# Which of the lanthanum-doped crystals has the change in volume per atom I am after

Target: a change in volume per atom of -0.87 %, within 0.20 %, among 13 lanthanum-doped crystals. Calculations are PET-OMAD-S in UPET, one candidate per run.

The distance to the site's neighbours for every candidate is known from previous runs. Here they are:

| candidate | crystal structure | defect | mean distance to neighbours (Å) |
|---|---|---|---|
| YB4 | P4/mbm | La-doped, cell of 40 atoms | 2.837 |
| KHg2 | Imma | La-doped, cell of 24 atoms | 3.695 |
| KAu4Sn2 | I4/mcm | La-doped, cell of 28 atoms | 3.295 |
| Ba7Ga4As9 | Pmmn | La-doped, cell of 40 atoms | 3.198 |
| BaPtSi3 | I4mm | La-doped, cell of 25 atoms | 3.303 |
| BaB6 | Pm-3m | La-doped, cell of 56 atoms | 3.102 |
| YScInN3 | P3m1 | La-doped, cell of 36 atoms | 2.468 |
| Y5Si3 | P6_3/mcm | La-doped, cell of 32 atoms | 3.104 |
| BaTi2As2O | P4/mmm | La-doped, cell of 24 atoms | 3.736 |
| ZrHf2TiO8 | I-42m | La-doped, cell of 48 atoms | 2.432 |
| Sr3Ti2NbO9 | P4/mmm | La-doped, cell of 30 atoms | 2.784 |
| Ba6NO3F2 | C2/m | La-doped, cell of 36 atoms | 2.739 |
| K2Ag8Te3Se3 | Pmm2 | La-doped, cell of 32 atoms | 3.824 |

Among lanthanum-doped crystals, a larger distance to the site's neighbours has mostly gone with a smaller change in volume per atom in earlier results, so I let that guide the choice.

First run: La-doped BaTi2As2O, with a change in volume per atom of -2.77 %.

Too low. I moved to La-doped KAu4Sn2, whose distance to the site's neighbours is smaller (3.295 Å), and got -1.39 %.

Linear estimate: distance to the site's neighbours about 3.129 Å. Nearest remaining: La-doped Y5Si3, 3.104 Å. Result: 0.92 %.

Too high. I moved to La-doped Ba7Ga4As9, whose distance to the site's neighbours is larger (3.198 Å), and got -0.76 %.

Close enough to -0.87 %. This is the one.